## Finding the strain along [001] under uniaxial stress that gives CdS (zinc blende) the wanted mean nearest-neighbour distance

Goal: find the strain along [001] under uniaxial stress at which the mean nearest-neighbour distance of CdS (zinc blende) is 2.5274 Å, give or take 0.0004 Å. The calculations are done with Stillinger-Weber in LAMMPS 22 Jul 2025. Only a fixed set of settings is available for runs, namely -1, -0.5, 0, +0.5 and +1 %.

The first result, at −0.5 %, is 2.5246 Å. Running +0.5 % next gives 2.5287 Å. The choice of side comes from the fact that stretching a crystal usually moves its atoms apart, and the value before it was too low.

A straight line through the last two runs reaches the target at about +0.18 %. The nearest available setting is 0 %, which gives 2.5266 Å. The search ends without a match. The target of 2.5274 Å lies between the results for 0 % and +0.5 %, which are neighbouring settings, but neither result is within the tolerance. The closest is 0 % with 2.5266 Å. A straight line between the two results would reach the target at about +0.19 %.